### Biaxial strain in the (11-20) plane required for a target volume per atom in ScZnInO4 (R3m)

Calculations with MACE-MPA-0 in MACE were used to find the biaxial strain in the (11-20) plane at which the volume per atom of ScZnInO4 (R3m) came to 13.419 Å³, to within 0.020 Å³. Runs were available for 0, +0.75, +1.5 and +2.25 %, and only for these.

The run at 0 % came first and yielded 13.096 Å³. It is known that stretching a crystal usually gives it more volume. With the value too low, +0.75 % was chosen next and gave 13.200 Å³. A linear estimate from the last two runs put the target at about +2.33 %. The run was made at +2.25 %, the closest setting available, and gave 13.419 Å³. With this the target of 13.419 Å³ was met within the tolerance, and the search stopped.